At which biaxial strain in the (100) plane does the band gap of ZrWO5 (Pm) reach 1.171 eV, within 0.070 eV? Calculations with PBEsol in SIESTA are used to answer this. Calculations are available at -4.5, -3, -1.5 and 0 % and at no other settings.

At −4.5 %, the starting point, the result is 2.035 eV.

Too high a value from the first run, made at the end of the available range, leaves only one direction open. The next run therefore uses −3 % and gives 1.643 eV.

The linear estimate from the last two runs is about −1.2 %, and the nearest available setting, −1.5 %, yields 1.150 eV.

Here the result agrees with the target of 1.171 eV to within the tolerance, and the search closes after three runs.